The aim was to find which of 12 crystals that contain aluminium had an effective electron mass of 0.387 mₑ, within 0.010 mₑ. The effective electron mass was calculated for one candidate at a time with PBE+D3(BJ) in the unnamed plane-wave code. The minimum direct gap of each candidate was known from earlier calculations and is listed below.

| candidate | structure | minimum direct gap (eV) |
|---|---|---|
| Al2SeS2 | P-3m1 | 0.5 |
| AlCuSe2 | R-3m | 1.7 |
| Al2B2AsN3 | Pmm2 | 0.9 |
| Al2GaBN4 | P-6m2 | 1.8 |
| AlCuCl4 | P2/m | 1.9 |
| Al2SbBr | Cm | 0.5 |
| Al2O3 | R-3 | 5.9 |
| AlCuS2 | R-3m | 2.0 |
| AlCuO2 | R-3m | 2.6 |
| Li3AlGa2S6 | C2 | 1.7 |
| Al2SbAs | P3m1 | 0.4 |
| AlInSe2 | Cm | 1.2 |

Among crystals that contain aluminium, a larger minimum direct gap had mostly gone with a larger effective electron mass in earlier results. The search used this as a guide, within crystals that contain aluminium only.

The search began with AlCuSe2, which gave 0.351 mₑ.

Below target, so the search moved to a larger minimum direct gap: AlCuS2 (2.0 eV) gave 0.386 mₑ.

The match was found here, after two runs.